# Selecting from crystals that contain aluminium by density

The question is which of 10 crystals that contain aluminium has a density of 7.190 g/cm³, within 0.200 g/cm³. The density is calculated for one candidate at a time with r2SCAN in the unnamed plane-wave code.

For every candidate, the known mean atomic mass is given in the following table.

| candidate | mean atomic mass (u) |
|---|---|
| AlB5As2P4 (Cm) | 29.6 |
| AlIn2N3 (R3) | 49.8 |
| ScZnAlO4 (Imma) | 28.8 |
| AlBPN (P3m1) | 20.7 |
| TiAlW (P-6m2) | 86.2 |
| Al3BAs2P2 (Fmm2) | 37.9 |
| TiTaAl2 (C2/m) | 70.7 |
| Al5GaIn2As5N3 (Pm) | 53.2 |
| AlGaInP3 (Imm2) | 50.7 |
| Al2Ga3InN6 (P31m) | 38.5 |

The choice draws on earlier results for crystals that contain aluminium: those with a higher mean atomic mass mostly show a higher density.

First in line is Al5GaIn2As5N3, whose density is 4.779 g/cm³. This is too low, so a crystal with a higher mean atomic mass is next: TiTaAl2, with 70.7 u. It gives 7.227 g/cm³. With this result, the crystal sought has been found.